## Searching crystals of space group C2/m that contain nitrogen for a given minimum direct gap

The question is which of 9 crystals of space group C2/m that contain nitrogen has a minimum direct gap of 1.08 eV, within 0.03 eV. The minimum direct gap is calculated for one candidate at a time with PBE in SIESTA 5.4.2. The mean nearest-neighbour distance values below come from earlier calculations, one for each candidate.

```
candidate  mean nearest-neighbour distance (Å)
ScAlN2                                  2.1131
TiMoN2O2                                1.8621
ScGaN2                                  2.1638
Sc5GaN6                                 2.2234
Y2Sc2GaN5                               2.1980
Sc3AlN4                                 2.1798
Sc3InN4                                 2.2430
Sr2InSbN4                               2.3672
ScInN2                                  2.2843
```

In crystals of space group C2/m that contain nitrogen, the mean nearest-neighbour distance and minimum direct gap have tended to move in opposite directions in earlier results: a larger mean nearest-neighbour distance mostly means a smaller minimum direct gap. That guides the search.

The first candidate, Sr2InSbN4, gives 0.42 eV.

Too low, so the next choice is ScAlN2, whose mean nearest-neighbour distance is smaller at 2.1131 Å. The result is 1.70 eV.

Drawing a straight line through the last two points, the target corresponds to a mean nearest-neighbour distance near 2.2362 Å. The nearest remaining crystal is Sc3InN4 (2.2430 Å), which gives 1.46 eV.

Since the result is too high, I moved to a crystal with a larger mean nearest-neighbour distance, namely ScInN2 (2.2843 Å), which gives 1.36 eV.

After four runs, the search ends without a match. Going by the results so far and the rule that guided the search, the crystal we want should have a mean nearest-neighbour distance between 2.2843 Å and 2.3672 Å, but none of the candidates left untried falls in that range. The closest result was that of ScInN2, at 1.36 eV.